Objective: the biaxial strain in the (0001) plane at which NbN (NiAs type) has a minimum optical phonon frequency of 168 cm⁻¹, to within 1 cm⁻¹. Method: PBE as implemented in Quantum ESPRESSO. Calculations are available only at the following settings: -0.8, 0, +0.8 and +1.6 %.

Starting at -0.8 %, the calculation returns 176 cm⁻¹.

With the first result, obtained at the end of the range, exceeding the target, the remaining candidates all lie on one side. 0 % follows and yields 169 cm⁻¹.

As this is within tolerance of the target value, no further runs are needed.